# Matching a required elastic constant C44 within elemental crystals

An elastic constant C44 of 226.46 GPa, to within 9.00 GPa, is sought among 12 elemental crystals. One candidate at a time is calculated with PET-OMat-S in UPET. Values of the volume per atom are available for all candidates from earlier calculations. They are set out in the following table.

```
candidate    volume per atom (Å³)
Rh (Fd-3m)                 15.033
Sn (fcc)                   27.998
Bi (R-3m)                  36.677
Os (hcp)                   14.360
Sc (hcp)                   24.671
Ru (fcc)                   13.823
Pa (I4/mmm)                24.730
Se (Pm-3m)                 22.785
C (diamond)                 5.706
Rb (bcc)                   90.227
Si (Ia-3)                  18.420
Re (fcc)                   15.107
```

The choice is guided by earlier results for elemental crystals, in which the elastic constant C44 is mostly lower where the volume per atom is larger.

For Se, the first candidate, an elastic constant C44 of 3.58 GPa is calculated. As the value lies below the target, C is selected, having a smaller volume per atom of 5.706 Å³. It gives 538.85 GPa. A straight line through the last two results puts the target at a volume per atom of about 15.674 Å³. Of the remaining candidates, Re comes nearest (15.107 Å³) and gives 195.28 GPa. A straight line through the last two results puts the target at a volume per atom of about 14.254 Å³. Of the candidates left, Os comes nearest, at 14.360 Å³. It gives 233.61 GPa. This is the crystal that was sought, and the search ends after four runs.